The task is to find the strain along [111] under uniaxial stress at which the minimum optical phonon frequency of BN (zinc blende) reaches 998.6 cm⁻¹, within 5.0 cm⁻¹. We answer this with PBE+D4 calculations in VASP. Runs can only be done at the following settings: -3, -1.5, +1.5 and +3 %.

We start at -1.5 % and get 1048.6 cm⁻¹.

We are above the target and do not yet know which way to go, so we also run at +1.5 %. That gives 1000.5 cm⁻¹.

That falls within the tolerance, so the search is finished.